**Crystals that contain sulfur with a given band gap**

The search seeks, among 10 crystals that contain sulfur, one with a band gap of 0.55 eV to within 0.06 eV, calculating each candidate in turn with PBE in GPAW with local orbitals. All structures are those obtained by prior relaxation with r2SCAN.

Known values of mean atomic mass for the candidates are as follows.

| candidate | structure | mean atomic mass (u) |
|---|---|---|
| Mg3Cd3SeS5 | P3m1 | 54.1 |
| CsTaS3 | P6_3mc | 82.0 |
| Cd3Te2S | I4/mmm | 104.1 |
| Cs2Ta2Se3S3 | P3m1 | 96.1 |
| Pb3Te2S | I4/mmm | 151.5 |
| Sn4Te3S | Pm-3m | 111.2 |
| Rb2LiVS4 | Fddd | 44.6 |
| SnS | rock salt | 75.4 |
| SnPb3S4 | P4/mmm | 108.6 |
| Zn4Hg5Te6S3 | P1 | 118.1 |

For crystals that contain sulfur, earlier results indicate that the band gap mostly falls as the mean atomic mass rises: a higher mean atomic mass usually means a smaller band gap. This informs the selection.

For SnPb3S4, the first candidate, the band gap comes out as 0.00 eV.

To raise the result, CsTaS3, with a lower mean atomic mass of 82.0 u, is calculated next: 0.51 eV.

It is thus the crystal sought, found after two runs.